Calculations with LDA in FLEUR seek the biaxial strain in its plane at which the density of states near the Fermi level of ZrVSe4 (single layer) equals 0.664 states/eV per atom, within 0.005 states/eV per atom. The geometries come from an earlier relaxation with PBE. Runs can be made at 0, +1.2, +2.4 and +3.6 % only.

The first run, at 0 %, gives 0.607 states/eV per atom. A result that is too low at an extreme setting leaves settings on one side only. The search therefore continued with +2.4 %. This run gave 0.662 states/eV per atom. The result lies within the tolerance. No further runs were needed.